## Selecting from crystals that contain nickel by volume per atom

Calculations with rev-vdW-DF2 in CP2K 2026.2 were made, one candidate at a time, to find which of 13 crystals that contain nickel reached a volume per atom of 21.89 Å³, within 0.40 Å³.

The mean atomic mass of each candidate was already known and is listed in the following table.

| candidate | structure | mean atomic mass (u) |
|---|---|---|
| LuNiBi | half-Heusler | 147.5 |
| NiPtO4 | C2/m | 53.0 |
| Ni2SiGe | Pmc2_1 | 54.5 |
| V2CoNiSi8 | R3m | 37.0 |
| InNi3N | Pm-3m | 61.0 |
| ScNiSb | half-Heusler | 75.1 |
| CoNiPt2Si4 | Pm | 77.5 |
| NiPtSi2 | P4mm | 77.5 |
| Al5Ni3CuRu | P4mm | 47.6 |
| NiSb2 | Pnnm | 100.7 |
| NiHg4 | Im-3m | 172.2 |
| Ni5PdSn2 | Pmm2 | 79.7 |
| Al2Ni | CdI2 type | 37.6 |

The choice was guided by earlier results for crystals that contain nickel, in which a higher mean atomic mass mostly went with a larger volume per atom.

First, NiHg4 was calculated, with a result of 23.13 Å³.

The value exceeded the target, and LuNiBi, whose mean atomic mass of 147.5 u was lower, was calculated next. It gave 21.82 Å³.

This was the crystal that had been sought, and the search ended there.